# Crystals of space group P-4m2 screened for mean nearest-neighbour distance

The task is to find, among 12 crystals of space group P-4m2, one with a mean nearest-neighbour distance of 2.64 Å, within 0.03 Å. Candidates are calculated one by one with revPBE in GPAW.

The table lists the mean atomic mass of each candidate, which is already known:

\begin{tabular}{lr}
\hline
candidate & mean atomic mass (u) \\
\hline
AlInBi2 & 139.94 \\
InBAs2 & 68.87 \\
TiGeO4 & 30.75 \\
CdZnS2 & 60.48 \\
Si5Ge6Sn & 57.91 \\
Cd2SeS & 83.96 \\
GaAlP2 & 39.66 \\
ZrSnO4 & 45.66 \\
ScGaN2 & 35.67 \\
InCuTe2 & 108.39 \\
HfGeO4 & 52.52 \\
Al2AsP & 39.96 \\
\hline
\end{tabular}

We rely on a trend seen in crystals of space group P-4m2. There, the mean nearest-neighbour distance is mostly larger when the mean atomic mass is higher. The trend applies only to crystals of space group P-4m2. For the first candidate, InCuTe2, the mean nearest-neighbour distance is 2.70 Å. This is too high. The next candidate should have a lower mean atomic mass. Cd2SeS, at 83.96 u, gives 2.62 Å. The result matches the target within the tolerance. The search ends with this crystal after two runs.